## Searching films with (11-20) faces for a chosen ionisation energy

Here is our question. Which of 10 films with (11-20) faces has an ionisation energy of 5.472 eV, within 0.060 eV? We calculate the ionisation energy for one candidate at a time, using WC in SIESTA. All structures had been relaxed in advance. That relaxation used PBEsol, a different method.

We already know the band gap for every candidate from earlier calculations. Here they are.

| candidate | crystal structure | film | band gap (eV) |
|---|---|---|---|
| AlGaPN(11-20) | P3m1 | 7.0 Å | 1.1 |
| SnPb4TeSe4(11-20) | R3m | 4.3 Å | 1.4 |
| ZrHgS3(11-20) | R-3c | 13.2 Å | 0.9 |
| MgCdTe2(11-20) | P3m1 | 4.6 Å | 2.9 |
| Mg2Zn3S5(11-20) | R3m | 7.7 Å | 3.1 |
| LiNbO3(11-20) | R3c | 10.3 Å | 3.0 |
| GaIn2SbAs2(11-20) | P3m1 | 6.5 Å | 0.4 |
| VGaC2(11-20) | P6_3mc | 4.9 Å | 0.4 |
| Ga5As4P(11-20) | R3m | 4.0 Å | 1.7 |
| GaAs(11-20) | wurtzite | 4.0 Å | 1.8 |

Here is a useful pattern from earlier results. Among films with (11-20) faces, the ionisation energy is mostly higher when the band gap is larger. This guides the search.

1. First we calculate LiNbO3(11-20). The result is 6.872 eV.
2. The target is lower than this. We move to a crystal with a smaller band gap. That is AlGaPN(11-20), at 1.1 eV. The result is 5.218 eV.
3. By a straight line through the last two points, the target lies near 1.4 eV in band gap. SnPb4TeSe4(11-20) (1.4 eV) is nearest and gives 4.636 eV.
4. Here the rule of thumb fails. SnPb4TeSe4(11-20) moved us away from the target. The band gap does not explain everything. We continue. Because the last value is too low, the next candidate should have a larger band gap. MgCdTe2(11-20), at 2.9 eV, is chosen and yields 5.751 eV.
5. The value lies above the target. The next candidate should have a smaller band gap. GaAs(11-20) has 1.8 eV, and it gives 5.468 eV.

This crystal fits. The search is over.